## Determination of the biaxial strain in the (100) plane that yields a prescribed in-plane stress in ZrTiO4 (Cmmm)

A sequence of runs with rigid-ion Morse in LAMMPS is carried out to identify the biaxial strain in the (100) plane at which the in-plane stress of ZrTiO4 (Cmmm) equals 6.6 GPa within 0.8 GPa. The settings considered here are restricted to -1.6, -0.8, +0.8 and +1.6 %.

At -0.8 %, a value of -4.0 GPa is obtained.

It is known that more stretching needs more tensile stress. With the current value too low, the calculation was therefore repeated at +1.6 %, which yielded 7.1 GPa. This lies within the tolerance, and the search was concluded after two runs.